Which of these 12 crystals that contain germanium has a band gap of 0.9 eV, within 0.1 eV? Each candidate is calculated in turn, with PBE in Quantum ESPRESSO 7.5. The atomic positions and cells were relaxed with PBEsol before this step.

The mean atomic mass is known for all of them. It is listed below.

| candidate | mean atomic mass (u) |
|---|---|
| CsGeI3 (cubic perovskite) | 117 |
| Cd2GeSnO6 (R3) | 51 |
| CaAg2GeO4 (I-42m) | 49 |
| Ti4Nb4Si5Ge3 (Pm) | 58 |
| SiGe2Sn (P3m1) | 73 |
| Si2GeO6 (C222) | 25 |
| SiGe (zinc blende) | 50 |
| HfGe2SnO8 (Cmm2) | 48 |
| Ba2Si3Ge (C222) | 72 |
| CoNiGe4 (P4/mmm) | 68 |
| TaV3Si3Ge (Pmm2) | 61 |
| Hf3GeO8 (Pmm2) | 61 |

Earlier results for crystals that contain germanium show a trend. Those with a higher mean atomic mass mostly have a smaller band gap. This guides the choice. The search begins with CsGeI3, whose band gap is 0.4 eV. The last result is too low. So a crystal with a lower mean atomic mass is next: SiGe2Sn, with 73 u. It gives 0.0 eV. The result for SiGe2Sn moved away from the target. This goes against the rule of thumb. So the mean atomic mass is not all that counts. The search goes on. Since the result is too low, the next candidate has a lower mean atomic mass. This is Ti4Nb4Si5Ge3, with 58 u. Its result: 0.0 eV. Since the result is too low, the next candidate has a lower mean atomic mass. This is HfGe2SnO8, with 48 u. Its result: 1.8 eV. From the last two results, a straight line gives a mean atomic mass of about 53 u. The candidate Cd2GeSnO6, at 51 u, is nearest. It gives 0.9 eV. This crystal matches the target 0.9 eV. The search stops after five runs.